Search among films with (10-10) faces for a target surface energy

Target: a surface energy of 1.835 J/m², within 0.060 J/m². Candidates: 9 films with (10-10) faces. Method: PBE in the unnamed code, one candidate per run.

Values of mean nearest-neighbour distance for each candidate, from earlier calculations, are listed below.

```
candidate        crystal structure    film  mean nearest-neighbour distance (Å)
ZnS(10-10)                  P6_3mc  13.3 Å                               2.2947
LiMgP(10-10)                 P-62m   5.7 Å                               2.4810
NiPdSi(10-10)                P-62m  10.7 Å                               2.3522
NiCu3Pt2(10-10)              P-3m1   4.7 Å                               2.4922
ReB2(10-10)               P6_3/mmc   7.6 Å                               1.9078
Zr3Te2S(10-10)                 R32   7.4 Å                               2.6940
NbC(10-10)               NiAs type  16.2 Å                               2.2119
AlW2N(10-10)              P6_3/mmc   4.9 Å                               2.2384
Hf2InC(10-10)             P6_3/mmc   5.8 Å                               2.4482
```

Earlier results for films with (10-10) faces show that those with a larger mean nearest-neighbour distance mostly have a lower surface energy. This guides the choice of candidates. LiMgP(10-10) is calculated first and gives 0.921 J/m². Since the value is below the target, AlW2N(10-10) is chosen next for its smaller mean nearest-neighbour distance of 2.2384 Å. It yields 1.841 J/m². The crystal therefore matches the target, and no further candidates are needed.